The search looks among 8 crystals of space group P6/mmm for one with a volume per atom of 16.2 Å³ ± 0.5 Å³. Candidates are calculated one by one with PBEsol+D4 in VASP.

The mean atomic mass of each candidate is already known and listed below.

```
candidate,mean atomic mass (u)
Si,28.1
TiB2,23.2
HfB2,66.7
ZrB2,37.6
TlBi2,207.4
MgB2,15.3
CeRh3B2,78.4
Hf,178.5
```

Among crystals of space group P6/mmm, a higher mean atomic mass has mostly gone with a larger volume per atom in earlier results, and the search uses this as a guide. For HfB2, the first candidate, the volume per atom comes out at 9.6 Å³. Since the value is below the target, the next candidate has a higher mean atomic mass: Hf at 178.5 u, giving 21.2 Å³. The result exceeds the target. Moving to a lower mean atomic mass, we take CeRh3B2 (78.4 u), which gives 12.8 Å³. No untried candidate has a mean atomic mass between 78.4 u and 178.5 u, the range that the results and the search rule point to. The search therefore ends without a result after three runs. The closest computed value was CeRh3B2's, 12.8 Å³.